### A search among films with (010) faces for a prescribed density of states near the Fermi level

The target is a density of states near the Fermi level of 0.92 states/eV per atom ± 0.02 states/eV per atom. Among 8 films with (010) faces, candidates are calculated one by one using PBE (Quantum ESPRESSO).

For each candidate, the mean nearest-neighbour distance is available from earlier calculations and is given in the table below.

<table>
<tr><th>candidate</th><th>crystal structure</th><th>film</th><th>mean nearest-neighbour distance (Å)</th></tr>
<tr><td>Nb3AsP2(010)</td><td>Imm2</td><td>5.1 Å</td><td>2.4786</td></tr>
<tr><td>ZrTiCrN3(010)</td><td>Imm2</td><td>4.4 Å</td><td>2.0925</td></tr>
<tr><td>TiMo(010)</td><td>Cmmm</td><td>7.0 Å</td><td>2.6766</td></tr>
<tr><td>TiVWN3(010)</td><td>Amm2</td><td>7.1 Å</td><td>2.0477</td></tr>
<tr><td>W2Si3Ge(010)</td><td>Amm2</td><td>9.2 Å</td><td>2.5411</td></tr>
<tr><td>TiSi(010)</td><td>Cmmm</td><td>12.5 Å</td><td>2.6331</td></tr>
<tr><td>Cs2ZrAsP(010)</td><td>Immm</td><td>5.3 Å</td><td>2.9267</td></tr>
<tr><td>CoWP(010)</td><td>Pnma</td><td>5.6 Å</td><td>2.2776</td></tr>
</table>

The selection is guided by earlier results for films with (010) faces: in these, mean nearest-neighbour distance and density of states near the Fermi level mostly increase together. Initial candidate: TiMo(010), with 1.29 states/eV per atom. This is above the target, so the next candidate has a smaller mean nearest-neighbour distance: CoWP(010), with a mean nearest-neighbour distance of 2.2776 Å. It gives 0.92 states/eV per atom. As this result lies within tolerance of the target value, this crystal is the one sought.